Which strain along [001] under uniaxial stress puts the electron mean free path at 300 K of ZrH2 (I4/mmm) at 16.55 nm, within 0.30 nm? Calculations with r2SCAN in the unnamed code settle it. Runs are only available at -3.6, -2.4, -1.2 and 0 %.

The first run, at 0 %, gives 14.70 nm. -2.4 % comes next, because the first run sat at the limit of the settings and fell short, leaving only one side. It gives 18.35 nm.

Drawing a straight line through the last two results gives about -1.2 %. At -1.2 %, the closest setting, the result is 16.61 nm. Close enough to 16.55 nm, so that ends the search after three runs.